The aim is to find the share of Se replaced by S at which Ga2TeSe2 (I4_1md) has a density of 4.64 g/cm³ (within 0.03 g/cm³), using PET-MAD-S 1.6 calculations carried out with UPET. Only the settings 0, 25, 50, 75 and 100 % were accessible in the calculations.

A value of 4.42 g/cm³ is obtained in the first run, at 75 %. With the result too low and no direction yet known, a second calculation at 25 % gives 4.73 g/cm³. A linear estimate from the last two points puts the target near 40 %, so the next run is at 50 %, the closest available setting. It yields 4.58 g/cm³. No available setting meets the target. Between the neighbouring settings 25 % and 50 % the results bracket 4.64 g/cm³, but both lie outside the tolerance. Linear interpolation gives about 40 % for the target, and the closest result is that of 50 %, at 4.58 g/cm³.